Search among crystals that contain calcium for a crystal with a prescribed volume per atom

The aim was to identify, among 9 crystals that contain calcium, a crystal whose volume per atom equals 15.3 Å³ to within 0.8 Å³. Calculations at the optB88-vdW level were run with CP2K 2026.2 for one candidate at a time. The mean atomic mass was available for every candidate in advance and is tabulated below.

```
candidate  structure  mean atomic mass (u)
Ca2CdSnF8       P4mm                  38.6
SrCaZnN2        Cmcm                  44.2
CaLa2Sc        P-3m1                  90.7
KCaBi         P4/nmm                  96.1
SrCaN           P2/c                  47.2
SrCaSi          Pnma                  51.9
CaTl       CsCl type                 122.2
CaCdPd2      Heusler                  91.3
Ca2TaBiO6       I4/m                  56.6
```

The selection is guided by earlier results for crystals that contain calcium, in which a higher mean atomic mass mostly went with a larger volume per atom.

1. CaTl was calculated first, yielding a volume per atom of 28.8 Å³.
2. Since the last result was too high, a candidate with a lower mean atomic mass was taken. For CaLa2Sc (90.7 u), 35.2 Å³ was obtained.
3. For CaLa2Sc, the deviation from the target increased, in contradiction to the rule of thumb. Factors other than the mean atomic mass must contribute, and further candidates were considered. A result above the target was obtained, so Ca2CdSnF8 was selected, having a lower mean atomic mass of 38.6 u. The calculation gave 15.3 Å³.

The target of 15.3 Å³ is thus met within the tolerance, and the search is concluded after three runs.